This search targets a density of states near the Fermi level of 1.206 states/eV per atom (within 0.050 states/eV per atom) for Ru (hcp), varying the share of Ru replaced by Pt. All runs use LDA in FLEUR. All structures had been relaxed with PBEsol before these calculations. Runs can be performed at 0, 25, 50, 75 and 100 %, but not at any intermediate setting.

The first calculation, at 100 %, yields 1.560 states/eV per atom.

Starting from an extreme setting, the first result came out too high. This leaves the settings on one side only, and the next run, with 75 %, yields 1.477 states/eV per atom.

Going further in the same direction, to 50 %, yields 1.299 states/eV per atom.

The last step went the right way but not far enough, so we go on to 0 %, which gives 0.802 states/eV per atom.

We narrow the range between 0 % and 50 % with a run at 25 %, which gives 1.052 states/eV per atom.

We close the search with 50 % as the best setting, at 1.299 states/eV per atom, though it is outside the tolerance. The target of 1.206 states/eV per atom lies between the results for the neighbours 25 % and 50 %, and a straight line between them meets it at about 41 %.